## Searching among crystals that contain sodium for a given minimum direct gap

We search 15 crystals that contain sodium for a minimum direct gap of 2.96 eV, allowing a deviation of 0.20 eV. The calculations, one candidate at a time, use HSE06@PBE in GPAW 26.7.0. All calculations start from structures that were relaxed with PBE in a previous step.

We can use the mean atomic mass, which is already known for all candidates, and which the table below lists.

| candidate | structure | mean atomic mass (u) |
|---|---|---|
| NaHF2 | R-3m | 15 |
| NaO | Immm | 19 |
| NaLaMgMoO6 | F-43m | 38 |
| Na2PtO3 | Fddd | 48 |
| Na3HF2 | C2/m | 18 |
| NaBiTeSe | R3m | 110 |
| NaAlO2 | Fd-3m | 20 |
| Na3Li3As2 | P3m1 | 30 |
| Na5SrCaP3 | I-4m2 | 34 |
| NaLuS2 | R-3m | 66 |
| Cs2Na2PBr | P4mm | 70 |
| Na2AuP | Cmcm | 68 |
| Na3Ag3Au2Se4 | Cm | 92 |
| Na4SnO4 | P-1 | 31 |
| Na2TaNbO6 | P4/m | 42 |

The choice of candidates is guided by earlier results for crystals that contain sodium, in which a higher mean atomic mass mostly comes with a smaller minimum direct gap. The first candidate is Na3Li3As2, and the calculation gives 1.30 eV. Since we are below the target, the next candidate should have a lower mean atomic mass. We choose NaHF2, whose mean atomic mass is 15 u, and get 8.99 eV. Because the value is above the target, we look for a higher mean atomic mass and take NaAlO2 (20 u). Its result is 2.89 eV. This crystal is therefore the one we were looking for, and the search ends here.